# Search over pressure for the wanted lattice parameter a of Sr2ZrNbO6 (P4/mmm)

For Sr2ZrNbO6 (P4/mmm), we are looking for the pressure that gives a lattice parameter a of 4.072 Å within 0.006 Å. Each run is a revPBE calculation in SIESTA. We can carry out the calculations at 0, 4, 8 and 16 GPa, and at no other settings.

First up is the run at 0 GPa, which gives 4.141 Å. Our current value is too high, and pressure usually shortens the lattice parameters. That tells us which side to search, so the next setting was 4 GPa, giving 4.107 Å. The linear estimate from the two most recent runs is about 8.1 GPa, so we went to the nearest available setting, 8 GPa. That gives 4.076 Å. That result falls inside the tolerance, which completes the search.